Se (P3_121): vary biaxial strain in the (0001) plane until the minimum direct gap is 0.235 eV (tolerance 0.030 eV). Calculated with PBE using FLEUR MaX-R8.1. Structures relaxed beforehand with PBE+D3(BJ). Runs are available only at -2.4, -1.2, 0, +1.2 and +2.4 %.

The first calculation, at −1.2 %, gives 0.368 eV. To see which way to go from a value that is too high, run at 0 %. It gives 0.486 eV. From a linear fit to the last two runs, target near −2.6 %. Closest setting −2.4 % gives 0.230 eV. The result is close enough to 0.235 eV. Search ends.